At what share of Ta replaced by Sb does TaO2F (P4_2/mmc) reach a lattice parameter c of 7.6544 Å, within 0.0050 Å? I worked it out with SevenNet-0 calculations in SevenNet. The only settings I can do runs at are 0, 25, 50, 75 and 100 %.

I started at 0 % and got 7.7651 Å. With the first run placed at one end of the range of settings and its result too high, all remaining candidates lie on a single side. Among them, 50 % comes next, and it gives 7.7023 Å. That step went the right way but not far enough, so I went further, to 75 %. It gives 7.6770 Å. Linearly, the last two runs point to about 97 %. I used 100 %, the nearest available setting, which comes out at 7.6576 Å. This is close enough to 7.6544 Å, so no further runs were needed.

The table below lists all of these runs in the order I ran them.

```
share replaced (%)   c (Å)
0                   7.7651
50                  7.7023
75                  7.6770
100                 7.6576
```